# Solving for the share of S replaced by Te at which Cd2SeS (P3m1) reaches a target band gap

We seek the share of S replaced by Te at which Cd2SeS (P3m1) has a band gap of 0.72 eV, within 0.03 eV. The calculations use r2SCAN in VASP 6.6.1. We can run the calculation at 0, 25, 50, 75 and 100 %, and at no other setting.

At 75 %, the first run yields 0.82 eV.

This is too high. One run does not show which way to go. A second run at 100 % gives 0.65 eV. The target 0.72 eV lies between the results for 75 % and 100 %. No setting exists between these two. Neither result is within the tolerance. The best available is 100 %, giving 0.65 eV. A line through both results meets the target at roughly 90 %.